Target: a maximum zone-centre phonon frequency without LO shift of 371 cm⁻¹ for AlAs (zinc blende), with a tolerance of 1 cm⁻¹. The setting to vary is the biaxial strain in the (001) plane, and the calculations use PBE in VASP. Only the settings -4.5, -3, -1.5 and 0 % are available, so the search is limited to these values.

The first run, at 0 %, gives 346 cm⁻¹. The value from the first run, made at the extreme setting, is too low. With only one direction left, we take −1.5 % next. The result is 354 cm⁻¹.

A linear estimate based on the last two runs gives −4.7 %. Next is −4.5 %, the closest available setting, with a result of 371 cm⁻¹. The run at −4.5 % gives 371 cm⁻¹, which meets the target of 371 cm⁻¹. The search ends here after three runs.